Candidates come from a set of 11 crystals of space group P3m1, and PBEsol calculations in VASP give the density of states near the Fermi level of each in turn until one reaches 0.409 states/eV per atom, within 0.020 states/eV per atom. From earlier calculations, the volume per atom of every candidate is already known:

```
candidate  volume per atom (Å³)
Ga3BiP2                  23.593
InCuAg2                  16.901
Al2NiAu                  14.653
CoCuSbAs                 15.997
CrRu2WN4                  9.633
Co8NiRu                  10.735
TaSi2C3                  11.564
NiAuSnBi                 20.615
GaInSbP                  26.975
InAgAu2                  18.156
Zn3TeC                   16.234
```

The choice follows a trend in earlier results for crystals of space group P3m1: where the volume per atom is larger, the density of states near the Fermi level is mostly lower. A calculation on Ga3BiP2 opens the search and returns 0.166 states/eV per atom. The result lies below the target. We move to a smaller volume per atom and take InAgAu2 (18.156 Å³), which yields 0.243 states/eV per atom. Since the value is too low, the next choice is Al2NiAu, with a smaller volume per atom of 14.653 Å³. The calculation returns 0.401 states/eV per atom. The search therefore ends with this crystal as the one sought.